### Setting the biaxial strain in the (001) plane to hit a target effective electron mass for YScNb2O8 (P2)

The effective electron mass of YScNb2O8 (P2) should come to 2.09 mₑ, within 0.04 mₑ. I searched for the biaxial strain in the (001) plane that does this, using PBEsol in VASP. The calculations can only be done at -1.5, -0.75, 0, +0.75 and +1.5 %, so those are the values to pick from.

The first run, at -1.5 %, gave 1.92 mₑ.

My first run was at an end of the range. The value came out too low. That leaves settings on one side only, so I moved to -0.75 %. It gives 1.98 mₑ.

A linear estimate from the last two runs puts the target near +0.62 %. I used +0.75 %, the closest setting available. The result was 2.37 mₑ.

From the last two runs, a linear estimate gives roughly -0.33 %. So I ran 0 %, the nearest setting. That gave 2.10 mₑ.

This lies within the tolerance of the target. The search took four runs.